**Candidate selection for a required elastic constant C44 among crystals of space group R-3c**

The task is to find which of 8 crystals of space group R-3c has an elastic constant C44 of 89 GPa, to within 4 GPa. The elastic constant C44 is calculated for one candidate at a time with PBEsol in VASP.

Earlier calculations give the following values of formation energy for the candidates.

```
candidate,formation energy (eV/atom)
In2O3,-1.661
ScBSe3,-0.761
GaF3,-2.631
ZnSe3C,0.273
TeO3,-0.945
Al2O3,-3.149
MgGeO3,-2.061
Ga2O3,-1.958
```

In crystals of space group R-3c, earlier calculations show the elastic constant C44 tending to be lower when the formation energy is higher. Candidates are chosen with this in mind.

The first candidate is ZnSe3C, with an elastic constant C44 of 14 GPa.

Next comes In2O3, chosen for its lower formation energy of -1.661 eV/atom because the last result was too low, and it yields 61 GPa.

From the last two results, a linear estimate puts the target at a formation energy of roughly -2.813 eV/atom. Among those left, GaF3 is nearest with -2.631 eV/atom. It yielded 66 GPa.

The value falls short of the target. We therefore moved to Al2O3, whose formation energy is lower at -3.149 eV/atom, and obtained 143 GPa.

Outcome: no match found. The guiding rule, taken together with the results so far, places the formation energy of the required crystal between -3.149 eV/atom and -2.631 eV/atom. No untried candidate lies in that interval. Closest result recorded: GaF3, with 66 GPa.